Which biaxial strain in the (0001) plane gives GaInAsP (P3m1) a mean nearest-neighbour distance of 2.4659 Å? We accept results within 0.0020 Å. The calculations use CP2K 2026.2 with LDA. The available settings are -2.4, -1.2, 0, +1.2 and +2.4 %. Runs at any other setting are not possible.

The first setting is 0 %. It gives 2.4562 Å. From physics we know that stretching a crystal usually moves its atoms apart. The current value is too low, so we move to +1.2 %. The result is 2.4662 Å. It is within the tolerance. So two runs were enough to reach the target.